Calculations with PBE in GPAW are used to find the strain along [11-20] under uniaxial stress at which the uniaxial stress of AlN (wurtzite) matches -2.5 GPa, with a tolerance of 0.5 GPa. Runs were possible at -1.5, -0.75, +0.75 and +1.5 % only, and the discussion below is confined to these settings.

A first run is made at -1.5 %, yielding -4.9 GPa.

At -0.75 %, the calculation gives -2.4 GPa. This setting was selected because the preceding value was too low and because more stretching needs more tensile stress.

This is sufficiently close to the target value of -2.5 GPa, and the search ends here.

By interpolation between the results, the setting for exactly -2.5 GPa is estimated at about -0.780 %.